**Which share of Si replaced by Sn gives SiSeS (single layer) the wanted lattice parameter a**

r2SCAN calculations in the unnamed plane-wave code are used to find at which share of Si replaced by Sn the lattice parameter a of SiSeS (single layer) equals 3.38 Å, within 0.02 Å. The accessible settings are limited to 0, 25, 50, 75 and 100 %, and no intermediate values can be run.

A first run at 75 % yields 3.67 Å.

The result lies above the target, but one run cannot tell which way to move. At 100 %, the second run gives 3.75 Å.

This moved away from the target, so 50 %, on the other side, is tried next and gives 3.59 Å.

Right direction, but not far enough yet. At 0 %, further along, the result is 3.39 Å.

This meets the target: at 0 % the result is 3.39 Å, after four runs in total.